# Biaxial strain in the (001) plane required for a target mean nearest-neighbour distance of Si5Sn2Pb (Cmm2)

Calculations with PBEsol in VASP determine the biaxial strain in the (001) plane at which the mean nearest-neighbour distance of Si5Sn2Pb (Cmm2) comes to 2.4724 Å, within 0.0020 Å. Runs can be performed at -2, -1, 0, +1 and +2 % and at no other setting.

The search begins at 0 %, giving 2.4817 Å. So far the value is too high, and stretching a crystal usually moves its atoms apart. This points to -2 %, which gives 2.4615 Å. The last two runs, joined by a straight line, reach the target at about -0.9 %. The run at -1 %, the nearest setting, yields 2.4717 Å. This meets the target within the tolerance, and no further runs are needed.